Tuning the lattice parameter c of Si2N2O (Cmc2_1) by share of Si replaced by Ga

For Si2N2O (Cmc2_1), the share of Si replaced by Ga is sought at which the lattice parameter c equals 5.002 Å within a tolerance of 0.007 Å. The lattice parameter c is calculated with PBEsol using VASP 6.6.1. Calculations are available only at 0, 8.33, 12.5 and 25 %.

A first calculation at 8.33 % yields 4.914 Å. The value is too low, and one run alone does not indicate the direction of change. A second run at 0 % is therefore made, giving 4.868 Å. On a linear estimate from the last two points, the target would be met at about 24.3 %. A run at 25 %, the nearest setting available, gives 5.002 Å. This lies within the tolerance, and no further runs are required.